## Finding the strain along [100] under uniaxial stress that gives BaGaCuP2 (I-4m2) a chosen volume per atom

This search looks for the strain along [100] under uniaxial stress that gives BaGaCuP2 (I-4m2) a volume per atom of 19.730 Å³. The tolerance is 0.009 Å³. Each run uses PBEsol in Quantum ESPRESSO. The search is limited to -1, -0.5, 0, +0.5 and +1 %. Runs cannot be made at any other setting.

First run: at +1 %, the value is 19.808 Å³. So far the result is too high. Since stretching a crystal usually gives it more volume, the search moves to +0.5 %. That run gives 19.754 Å³. The target is still ahead in the same direction. The next setting is 0 %. It yields 19.710 Å³. The search ends without a match. The results for 0 % and +0.5 % bracket 19.730 Å³. No setting lies between them. Neither is close enough. The best is 0 %, which gives 19.710 Å³. A line through both results crosses the target near +0.23 %.